### The share of Cu replaced by Al at which ScCu (CsCl type) reaches a target density

We look for the share of Cu replaced by Al at which the density of ScCu (CsCl type) reaches 3.39 g/cm³ within 0.09 g/cm³, and answer this with r2SCAN calculations in the unnamed code. Calculations are possible at 0, 25, 50, 75 and 100 % and at no intermediate or further settings.

We start at 25 % and obtain 4.66 g/cm³.

Since the result is too high and one run does not fix the direction, a second run follows at 50 %. It gives 4.08 g/cm³.

A straight line through the last two runs reaches the target at about 80 %. The nearest available setting is 75 %, and it gives 3.57 g/cm³.

Continuing in the same direction, we calculate at 100 % and get 3.12 g/cm³.

The target of 3.39 g/cm³ lies between the results for 75 % and 100 %, two neighbouring settings, but neither result falls within the tolerance. The closer of the two is 75 %, with 3.57 g/cm³. A straight line between both results reaches the target at about 85 %.